Strain along [0001] under uniaxial stress required for a given minimum direct gap in Si4SnC5 (R3m)

At what strain along [0001] under uniaxial stress does the minimum direct gap of Si4SnC5 (R3m) come to 2.52 eV, within 0.01 eV? Calculations with PBE in VASP answer this. Results are available solely for -1.6, -0.8, 0, +0.8 and +1.6 %.

Initially, at 0 %, the value is 2.49 eV.

The value is too low, and one run does not show which way to go, so +0.8 % is tried next: 2.38 eV.

Since the value moved away from the target, -0.8 %, on the opposite side, is tried: 2.52 eV.

The result matches the target of 2.52 eV within the tolerance, so the search ends after three runs.